A sequence of runs with PBEsol in VASP is carried out to identify the share of Be replaced by Zn at which the volume per atom of Be (hcp) equals 11.905 Å³ within 0.400 Å³. The settings considered here are restricted to 0, 33.3, 50, 83.3 and 100 %.

The search is begun at 50 %, where 10.910 Å³ is found.

This value is too low, and a single run does not show in which direction to proceed, so a second run is made at 83.3 %. It gives 13.062 Å³. The search therefore ends without a suitable setting. Although 11.905 Å³ is bracketed by the results for 50 % and 83.3 %, neither is close enough. 50 % comes nearest, giving 10.910 Å³. By linear interpolation, the target would be reached at about 65 %.